Search among crystals of space group P3_121 for a target band gap

The band gap was to come to 1.30 eV, within 0.30 eV, for one of 9 crystals of space group P3_121. The candidates were calculated singly with r2SCAN in GPAW 26.7.0. For each candidate the volume per atom was known from earlier calculations, as listed in the following table.

| candidate | volume per atom (Å³) |
|---|---|
| TiO2 | 19.71 |
| B2S3 | 18.22 |
| B2Se3 | 21.99 |
| GeS2 | 23.36 |
| GeSe2 | 27.32 |
| HgTe | 32.17 |
| CdTe | 31.19 |
| BeF2 | 11.16 |
| B2O3 | 9.08 |

Earlier results for crystals of space group P3_121 showed that those with a larger volume per atom mostly had a smaller band gap. This guided the choice of candidates.

First, B2S3 was calculated: 2.47 eV. The result was too high. Next came B2Se3, with a larger volume per atom of 21.99 Å³, which gave 2.00 eV. A linear estimate from the last two results pointed to a volume per atom of about 27.60 Å³. The nearest remaining candidate was GeSe2 (27.32 Å³), which gave 1.49 eV. Its result matched 1.30 eV within the tolerance, which made it the crystal looked for.